# Choice of pressure for a set lattice parameter a of Al4CuRh (P4/mmm)

The question is at which pressure the lattice parameter a of Al4CuRh (P4/mmm) reaches 4.21 Å, within 0.01 Å. Calculations with r2SCAN in VASP 6.6.1 answer it. The permitted settings are 0, 2.5, 5 and 10 GPa. Runs at other settings are not possible.

The search starts at 0 GPa. The value there is 4.25 Å. It is known that pressure usually shortens the lattice parameters. The value reached so far is too high. The next run therefore uses 5 GPa. Its result is 4.18 Å.

A linear estimate from the last two runs puts the target near 2.9 GPa. The run is made at 2.5 GPa, the closest setting. The result is 4.21 Å. This meets the target. The answer is 2.5 GPa, with a value of 4.21 Å. The search took three runs.